The aim is to determine at which pressure the Poisson's ratio of GaN (wurtzite) reaches 0.285, within 0.001. This is addressed with calculations at the PBEsol level in Quantum ESPRESSO. Calculations are available only at 0, 1.5, 3, 4.5 and 6 GPa.

Starting at 1.5 GPa, the calculation gives 0.269.

Since the result falls short of the target and the direction of the dependence is not yet known, a further run follows at 3 GPa. The result there is 0.276.

A linear estimate from the last two runs places the target at about 4.9 GPa. The run is made at 4.5 GPa, the nearest available setting, and gives 0.281.

A straight line through the two most recent results suggests the target near 5.7 GPa. The closest available setting is at 6 GPa, and there the value is 0.287.

Although 0.285 lies between the results for 4.5 GPa and 6 GPa, which are adjacent among the available settings, both results lie outside the tolerance. The best available setting is therefore 6 GPa, with 0.287. Linear interpolation between the two gives approximately 5.5 GPa as the point where the target would be met.

All runs are listed in the following table in the order of their execution.

```
pressure (GPa)  Poisson's ratio
1.5                       0.269
3                         0.276
4.5                       0.281
6                         0.287
```